Tuning the mean nearest-neighbour distance of Nb6AsP5 (Cm) by strain along [001] under uniaxial stress

The question is which strain along [001] under uniaxial stress brings the mean nearest-neighbour distance of Nb6AsP5 (Cm) to 2.5411 Å, with a tolerance of 0.0005 Å. It is answered with PET-MAD-S 1.6 calculations in UPET. Results can be obtained for -1, 0, +1 and +2 %, and for no setting in between or beyond.

A first run at -1 % yields 2.5374 Å.

The last result is too low. Given that stretching a crystal usually moves its atoms apart, the search moves to 0 %. This setting yields 2.5408 Å. This meets the target within the tolerance. The search ends after two runs.